## Selecting one of the sheets that contain oxygen by its electron affinity

Among 10 sheets that contain oxygen, the aim is to find one whose electron affinity is 2.25 eV, within 0.20 eV. Each candidate is calculated in turn with PBE+D3(BJ) using the unnamed code. The table below lists the band gap of every candidate, taken from earlier calculations.

| candidate | form | band gap (eV) |
|---|---|---|
| AlHO2 | 2 layers | 4.5 |
| NiO2 | 2 layers | 1.0 |
| PbO | 2 layers | 2.4 |
| MgZnH4O4 | 2 layers | 2.6 |
| As2O3 | single layer | 4.3 |
| WMoO4 | 3 layers | 0.9 |
| Sn2PbO3 | 2 layers | 1.1 |
| SnO | 3 layers | 0.5 |
| Au2SO4 | 2 layers | 1.4 |
| LiHO | single layer | 3.9 |

In earlier results for sheets that contain oxygen, band gap and electron affinity have mostly moved in opposite directions, a larger band gap going with a smaller electron affinity. This helps decide which candidate to try. The first candidate is Au2SO4, with an electron affinity of 4.37 eV. To bring the value down, a crystal with a larger band gap is chosen: MgZnH4O4, at 2.6 eV. It gives 1.28 eV. A linear estimate places the target at a band gap of about 2.2 eV. The nearest candidate still available is PbO, with 2.4 eV, and its result is 2.31 eV. That matches the target of 2.25 eV, and the search stops with this crystal.